# Picking a crystal with a set effective hole mass from crystals of four elements

To find a crystal among 8 crystals of four elements with an effective hole mass of 2.184 mₑ (within 0.060 mₑ), I calculated candidates one at a time using PBE in CP2K 2026.2. Structures came from an earlier relaxation with PBE+D3(BJ). For each candidate, the minimum direct gap is available from earlier calculations:

```
candidate          minimum direct gap (eV)
WMoTe2Se2 (Imm2)                       0.9
WMoSe3S (Cm)                           1.3
W3MoSeS7 (P3m1)                        1.5
TaMo2SbO11 (R3m)                       2.8
LaBiS2O (P4/nmm)                       0.9
TiSb2H2O6 (P-3m1)                      2.3
ZrGePb2O6 (Pmm2)                       2.0
Sb2AsPS6 (Cm)                          1.5
```

Earlier results for crystals of four elements show that those with a larger minimum direct gap mostly have a larger effective hole mass, which helps guide the choice.

I began with ZrGePb2O6 and got an effective hole mass of 0.503 mₑ. To bring the value up, TaMo2SbO11 is next, as its minimum direct gap is larger (2.8 eV). The result is 2.434 mₑ. With the last result too high, TiSb2H2O6 follows (minimum direct gap 2.3 eV, which is smaller), and it gives 2.091 mₑ. Unfortunately the search came up empty. What I have so far, combined with the rule used to pick candidates, says the wanted minimum direct gap lies between 2.3 eV and 2.8 eV. None of the untried candidates falls in that range. Closest was TiSb2H2O6, at 2.091 mₑ.